# Selection among crystals of space group R3m that contain nitrogen of a crystal with a prescribed elastic constant C13

One of 10 crystals of space group R3m that contain nitrogen with an elastic constant C13 of 180.9 GPa, within a tolerance of 9.0 GPa, is sought. The candidates are calculated in turn with SevenNet-l3i5, using SevenNet 0.13.0.

Values of the volume per atom are available from earlier calculations for all candidates and are summarised in the following table.

| candidate | volume per atom (Å³) |
|---|---|
| Ti2NbCr2N5 | 9.54 |
| Hf4VCN4 | 11.33 |
| Zr2HfCrN4 | 11.29 |
| TiCrCN | 9.43 |
| TiMoCN | 10.21 |
| Al3Ga2N5 | 11.06 |
| HfTi3VN5 | 9.85 |
| TiWCN | 10.17 |
| In4AsP2N | 24.24 |
| Ga7As5N2 | 20.03 |

Earlier results for crystals of space group R3m that contain nitrogen show that those with a larger volume per atom mostly have a lower elastic constant C13. This is used to guide the choice of candidates.

A value of 37.4 GPa results for In4AsP2N, the first candidate.

To raise the result, a crystal with a smaller volume per atom is required, and Ga7As5N2, with 20.03 Å³, is selected. It gives 38.1 GPa.

The value is too low. The next candidate is therefore Hf4VCN4, whose volume per atom is smaller, at 11.33 Å³, and for which 179.5 GPa is obtained.

Since this value lies within the tolerance, the crystal is identified as the one that was sought, three runs having been made in all.